The goal is an effective electron mass of 0.11 mₑ, within 0.01 mₑ, among 12 crystals of space group P-43m. The candidates are calculated one by one with PBEsol in FLEUR MaX-R8.1. Earlier calculations already give the band gap of each candidate, as listed in the table below.

```
candidate  band gap (eV)
Si5Sn3               0.4
Na5Li3O4             2.7
Al4Sb3P              0.8
VCu3S4               1.0
Ga3AlN4              2.3
Na7LiO4              2.1
SiGe3C4              1.6
Al4SbAs3             0.6
Ga3BP4               1.1
AlIn3N4              0.5
Al3InP4              1.6
MgZn3O4              1.3
```

Among crystals of space group P-43m, a larger band gap has mostly gone together with a larger effective electron mass in earlier results. We use this to choose the next candidate. The search begins with Al4Sb3P, at 0.20 mₑ. That is too high, so a crystal with a smaller band gap is next: Al4SbAs3, whose band gap is 0.6 eV. It gives 0.14 mₑ. From a straight line through the previous two points, the target should correspond to a band gap near 0.5 eV. AlIn3N4, with 0.5 eV, is the closest candidate left and comes out at 0.07 mₑ. The search ends here without a match. Going by the results so far and the rule that guided the search, the crystal we are after should have a band gap between 0.5 eV and 0.6 eV, but none of the candidates we have not yet tried falls in that range. The closest result came from Al4SbAs3, at 0.14 mₑ.